## The volume per atom of SiGeO4 (Cmmm) as a function of biaxial strain in the (100) plane, with a search for a target value

I look for the biaxial strain in the (100) plane at which the volume per atom of SiGeO4 (Cmmm) comes to 8.330 Å³, within 0.030 Å³, using PET-MAD-S 1.6+D3(BJ) in UPET. I can give results for -2, -1, 0, +1 and +2 % only, since these are the settings at which runs are possible.

I start at 0 %, which gives 8.472 Å³. Because stretching a crystal usually gives it more volume and the current value is too high, the next setting to try is −2 %. It gives 8.200 Å³. The last two runs, joined by a straight line, point to about −1.0 %. I take −1 % as the nearest setting and obtain 8.336 Å³. With this, the search is done. The result is within the tolerance, and it took three runs.

I collect the runs from this section in the following table, in chronological order.

| strain (%) | volume per atom (Å³) |
|---|---|
| 0 | 8.472 |
| −2 | 8.200 |
| −1 | 8.336 |